Search over biaxial strain in the (001) plane for the density of TbRhSi3 (I4mm)

At which biaxial strain in the (001) plane does TbRhSi3 (I4mm) have a density of 6.717 g/cm³? Tolerance 0.004 g/cm³. Runs use CHGNet 0.3.0 in the chgnet package. Settings are limited to -1.5, -0.75, 0, +0.75 and +1.5 %. Other values cannot be run.

First calculation at 0 % gives 6.732 g/cm³. Value too high at this point. Stretching a crystal usually lowers its density, so we try +0.75 % next. The run gives 6.716 g/cm³. The result is within the tolerance. The search is finished after two runs. Interpolating between runs, exactly 6.717 g/cm³ would come at about +0.703 %.